Picking a crystal by its effective hole mass among crystals that contain molybdenum

Here's the question. We have 14 crystals that contain molybdenum. Which one has an effective hole mass of 0.775 mₑ, within 0.020 mₑ? We calculate the effective hole mass with LDA in Quantum ESPRESSO 7.5, one candidate at a time. One thing to know: the crystal structures came from an earlier relaxation with PBE+D3(BJ). First, the band gap of each candidate. These come from earlier calculations.

```
candidate,band gap (eV)
MoS2 (P6_3/mmc),0.69
MoSe2 (P6_3/mmc),0.68
WMoO4 (Cm),0.77
W3MoSe2S6 (P3m1),0.68
Mo2TeSe3 (P3m1),0.51
MoSeS (P6_3mc),0.62
WMo3S8 (Imm2),0.71
W3MoSe2S6 (Imm2),0.74
Mo4TeSe7 (Pm),0.60
MoTeSe (P6_3mc),0.49
WMoSeS3 (Cm),0.68
Mo4Te3Se5 (P3m1),0.34
MoTeSe (Cm),0.45
MoSeS (R3m),0.61
```

We look at earlier results for crystals that contain molybdenum. Those with a larger band gap mostly show a smaller effective hole mass. So we choose with that in mind.

For WMoSeS3, the effective hole mass is 0.730 mₑ. That's our starting point. That's below the target. We go for a smaller band gap: MoSeS (P6_3mc), with 0.62 eV. Result: 0.784 mₑ. Good. This is the crystal we wanted.